Search over share of O replaced by S for a target mean nearest-neighbour distance of Li2O (antifluorite)

This search looks for the share of O replaced by S that gives Li2O (antifluorite) a mean nearest-neighbour distance of 2.440 Å ± 0.020 Å. The runs are made with PBEsol in VASP 6.6.1. Runs are possible only at 0, 25, 50, 75 and 100 %.

The first run is at 0 % and gives 1.986 Å.
The first run used a setting at one end of the range. Its value was too low. Only settings on one side remain. The next run uses 25 %. It gives 2.092 Å.
The value moved the right way but is still short of the target. Going on to 50 % gives 2.172 Å.
The last step went the right way, but not far enough. The next run goes further, to 100 %. It gives 2.448 Å.
The result is close enough to the target. No further runs are needed.

The runs, in the order in which they were made, are as follows.

```
share replaced (%)  mean nearest-neighbour distance (Å)
0                                                 1.986
25                                                2.092
50                                                2.172
100                                               2.448
```